## Which of the crystals that contain titanium meets the bulk modulus target

Target: a bulk modulus of 266.33 GPa, within 4.00 GPa, among 11 crystals that contain titanium. Calculations run one candidate at a time, with PET-OMat-S in UPET. Earlier calculations give the formation energy of every candidate:

```
candidate,structure,formation energy (eV/atom)
TiAlCoRh,P4mm,-0.739
TiWC,P3m1,-0.503
NaTiAs,P4/nmm,-0.597
Hf2TiNb2C5,I4mm,-0.791
ZrTi5N6,P-3m1,-1.761
HfTiVN3,I4mm,-1.530
HfTiCr2N4,P2/m,-1.122
Ti2CrN3,I4/mmm,-1.336
TiMoSi3Ge,Amm2,-0.363
TiMo3,Pm-3n,0.006
ZrTi4N5,I4/m,-1.752
```

Among crystals that contain titanium, a higher formation energy has mostly gone with a lower bulk modulus in earlier results, so that guides which candidate to try.

A first calculation for Hf2TiNb2C5 gives 252.96 GPa. To raise the result, the next crystal has a lower formation energy: HfTiCr2N4, at -1.122 eV/atom. Its calculation gives 250.06 GPa. HfTiCr2N4 breaks the rule of thumb: its result lies further from the target. The formation energy does not settle everything, and the search continues. Since the value is too low, HfTiVN3 is tried next for its lower formation energy of -1.530 eV/atom. It gives 248.46 GPa. Against the rule of thumb, HfTiVN3 moved the result away from the target. So the formation energy is not the only factor. Searching on. Since the value is too low, ZrTi4N5 is tried next for its lower formation energy of -1.752 eV/atom. It gives 256.46 GPa. That is below the target, so the next candidate should have a lower formation energy: ZrTi5N6, whose formation energy is -1.761 eV/atom. It gives 265.35 GPa. ZrTi5N6 meets the target with 265.35 GPa, after five runs.